### Screening crystals that contain germanium for a target formation energy

The search covers 14 crystals that contain germanium and looks for a formation energy of -1.407 eV/atom, allowing 0.090 eV/atom. Candidates are calculated singly with PBE, using CP2K.

The following table gives the volume per atom of the candidates, taken from calculations made earlier.

```
candidate       structure  volume per atom (Å³)
Si3Ge3Sn2              Pm                25.564
Co2Ni2SiGe             Pm                11.362
GeSnSb4Se8             P1                30.414
HfSi2Ge2Sn3O16       Pmm2                10.822
HfRu2Ge            P4/mmm                15.617
PdIrSiGe               Pm                15.621
SiGe2PbO8            Pmmm                10.797
TaSi4Ge5               Cm                23.021
Ge3C                 P2/m                18.532
In2SiGeO7              Cm                13.005
Zr2GeSnO8           I-42m                11.436
Si3Ge5                 Pm                22.481
Pd3PtSi3Ge             Pm                15.626
HfGe            NiAs type                21.048
```

Since, among crystals that contain germanium, the formation energy has mostly been higher where the volume per atom is larger, the workflow takes this into account when choosing the next candidate.

The search starts with Ge3C, and the calculation gives 0.550 eV/atom.

Since the result lies above the target, a crystal with a smaller volume per atom is taken next: SiGe2PbO8, at 10.797 Å³, which gives -1.354 eV/atom.

The result matches the target of -1.407 eV/atom within the tolerance, so the search stops with this crystal.